At which biaxial strain in its plane does the band gap of Bi3SbTe6 (single layer) reach 1.32 eV, within 0.02 eV? We answer this with r2SCAN calculations in VASP 6.6.1. The crystal structures had been relaxed with PBEsol before these calculations. Runs are possible only at -2.4, -1.2, 0, +1.2 and +2.4 %, so the answer is limited to these settings.

A first run at -1.2 % yields 1.26 eV.

The first value is too low, and one point gives no direction. The run at +1.2 % returns 1.04 eV.

The straight line through the last two results meets the target at roughly -1.9 %. Running at the nearest setting, -2.4 %, gives 1.33 eV.

The result is close enough to 1.32 eV, and no further runs are needed.

Every run described above appears in the following table, in order of execution.

```
strain (%)  band gap (eV)
-1.2                 1.26
1.2                  1.04
-2.4                 1.33
```